We looked for the biaxial strain in the (001) plane that brings the minimum direct gap of Si4GeSnN8 (Pm) to 2.83 eV (tolerance 0.01 eV), calculating with PBE in CP2K. The settings open to us are limited to 0, +0.8, +1.6 and +2.4 %.

At +1.6 % the result is 2.76 eV.

That is too low, and one run does not show which way to go, so we tried +0.8 % next, which gives 2.83 eV.

That is within the tolerance of the target, so the search stops here.